The aim is to identify, among 16 crystals of three elements, a crystal whose density is 9.035 g/cm³ within 0.200 g/cm³. Calculations with CHGNet 0.3.0 in the chgnet package are performed on one candidate at a time. The candidates and their known values of the mean atomic mass are presented in the following table.

```
candidate  structure  mean atomic mass (u)
VAsO4           Cmcm                    32
Al2Fe3Si3        P-1                    38
CoSnO3           R-3                    45
Sr3Hf2O7      I4/mmm                    61
Ti5NbN6         C2/m                    35
VSn11O24        Pmm2                    48
InAlN2        Pmc2_1                    42
TiCrO4        Pmn2_1                    27
TaVO5           Cmmm                    45
MnFe2Ni       P4/mmm                    56
InFeCo2      Heusler                    72
TiGeO4         I-4m2                    31
NaScO2          R-3m                    25
HfTi3O8         Cmmm                    38
Ni2PF           R-3m                    42
Li6Br3N         I4/m                    30
```

Earlier results for crystals of three elements show that those with a higher mean atomic mass mostly have a higher density, and this tendency guides the choice of candidates.

1. The search begins with Sr3Hf2O7, for which the calculation gives 6.764 g/cm³.
2. Since the value falls short of the target, the search turns to a crystal with a higher mean atomic mass, namely InFeCo2 (72 u). The result is 8.958 g/cm³.

With this value the search is complete, as this crystal meets the requirement.